The task is to determine the strain along [100] under uniaxial stress that brings the volume per atom of CoSb2 (P2_1/c) to 20.559 Å³, allowing a deviation of 0.010 Å³. Each run is a SevenNet-0 calculation in SevenNet 0.13.0. Consider only -2.4, -1.2, 0, +1.2 and +2.4 %, since runs at any other setting are not possible here.

Start with 0 %. The result is 20.450 Å³. The value so far is too low. Since stretching a crystal usually gives it more volume, the next setting is +1.2 %. It gives 20.505 Å³. A linear estimate based on the last two runs gives about +2.4 %. At +2.4 %, the nearest available setting, the result is 20.557 Å³. This meets the target of 20.559 Å³ within the tolerance. The search ends after three runs.